## Screening crystals of space group R3m that contain phosphorus by elastic constant C33

Which of 11 crystals of space group R3m that contain phosphorus has an elastic constant C33 of 101.4 GPa, within 5.0 GPa? Each candidate is calculated in turn. The calculations use PET-MAD-S 1.6 in UPET. Each candidate already has a calculated mean nearest-neighbour distance. The values are as follows.

| candidate | mean nearest-neighbour distance (Å) |
|---|---|
| In5As2P3 | 2.58 |
| Ga4Sb2PN | 2.31 |
| TlSiP | 2.44 |
| K4BeAsP | 2.76 |
| B4As2PN | 1.86 |
| Hg2PBr | 2.57 |
| In5As4P | 2.61 |
| Al4Sb2PN | 2.31 |
| In5Sb3AsP | 2.69 |
| In4Sb2PN | 2.51 |
| Ga4SbAsP4 | 2.40 |

Earlier results cover crystals of space group R3m that contain phosphorus. In them, a lower elastic constant C33 usually accompanies a larger mean nearest-neighbour distance. That trend guides which candidate comes next.

The opening candidate is In5Sb3AsP, with a result of 90.2 GPa. This lies below the target. The search moves to a smaller mean nearest-neighbour distance. The candidate is In5As2P3 (2.58 Å), and it gives 112.6 GPa. The last two results suggest, on a straight line, a mean nearest-neighbour distance of about 2.63 Å. The nearest candidate still open is In5As4P (2.61 Å). Its result is 103.8 GPa. It matches the target of 101.4 GPa. The search stops after three runs.